# Determination of the pressure at which Al2NCl (P3m1) attains a specified volume per atom

The pressure at which the volume per atom of Al2NCl (P3m1) reaches 16.810 Å³, within 0.100 Å³, is sought. It is determined by calculations with rVV10 in the unnamed plane-wave code. No settings other than 0, 2, 4 and 8 GPa are available for runs.

The first run, at 0 GPa, gives 18.700 Å³. The current value being too high, the next setting is taken on the side indicated by the fact that pressure lowers the volume per atom. At 2 GPa, 17.253 Å³ is found.

The direction is correct, but a larger step is needed. At 4 GPa, a value of 16.562 Å³ is found. A setting that meets the tolerance is not found. The target, 16.810 Å³, is bracketed by the results for the neighbouring settings 2 GPa and 4 GPa. The closer of these is 4 GPa, which gives 16.562 Å³. An estimate of about 3.3 GPa for the setting that would reach the target is obtained by linear interpolation.